## Matching a desired Debye temperature within a set of crystals of three elements

Suppose we need a crystal with a Debye temperature of 486 K, within 10 K, from a set of 11 crystals of three elements. Calculations with PET-OMat-S in UPET are done for one candidate after another.

The table below lists the mean nearest-neighbour distance of each candidate, taken from earlier calculations.

\begin{tabular}{lrr}
\hline
candidate & structure & mean nearest-neighbour distance (Å) \\
\hline
Ga2InAs3 & I-4m2 & 2.5336 \\
TaNiSi & half-Heusler & 2.4495 \\
ScTlTe2 & R-3m & 3.0890 \\
Mg2TeSe & R3m & 2.6549 \\
Fe5Ni3Pt2 & P2/m & 2.5201 \\
TiV3Cr8 & P-4m2 & 2.5058 \\
Ti3PtSi4 & Pm & 2.4716 \\
CaTi2S4 & Imma & 2.4152 \\
ZrSiC2 & P6\_3mc & 1.9683 \\
YMgPt & P-62m & 2.8525 \\
AuPd3Sn4 & C2/m & 2.7604 \\
\hline
\end{tabular}

For crystals of three elements, a larger mean nearest-neighbour distance mostly goes with a lower Debye temperature, as earlier results show. We use this to choose among the candidates.

We begin with CaTi2S4, which gives 388 K. The value lies below the target, so the next candidate should have a smaller mean nearest-neighbour distance. We choose ZrSiC2 (1.9683 Å) and obtain 487 K. ZrSiC2 meets the target with 487 K, after two runs in total.